### Screening films with (110) faces by surface energy

The task is to find, among 9 films with (110) faces, a crystal whose surface energy is 0.94 J/m² to within 0.02 J/m². I run Stillinger-Weber calculations in LAMMPS 22 Jul 2025 for one candidate after another.

The table shows the mean nearest-neighbour distance of the candidates, taken from earlier calculations.

| candidate | crystal structure | film | mean nearest-neighbour distance (Å) |
|---|---|---|---|
| ZnTe(110) | zinc blende | 10.7 Å | 2.6418 |
| HgS(110) | zinc blende | 6.3 Å | 2.5366 |
| HgZnTe2(110) | I-42d | 13.4 Å | 2.6850 |
| HgSe(110) | zinc blende | 17.4 Å | 2.6343 |
| GaN(110) | zinc blende | 6.4 Å | 1.9538 |
| Zn2CdS3(110) | Cmc2_1 | 11.7 Å | 2.3767 |
| CdSe(110) | zinc blende | 10.9 Å | 2.6197 |
| CdZnS2(110) | I-42d | 7.9 Å | 2.3957 |
| ZnSe(110) | zinc blende | 6.1 Å | 2.4552 |

For films with (110) faces, earlier results suggest that the surface energy is mostly lower where the mean nearest-neighbour distance is larger. I let this guide the search.

First I calculate HgZnTe2(110), which gives 0.56 J/m². The value falls short of the target, so I move to HgS(110), whose mean nearest-neighbour distance of 2.5366 Å is smaller. The calculation gives 0.66 J/m². The result lies below the target. Next I take ZnSe(110), with a smaller mean nearest-neighbour distance of 2.4552 Å, and obtain 0.95 J/m². This candidate is the one I wanted, found after three runs.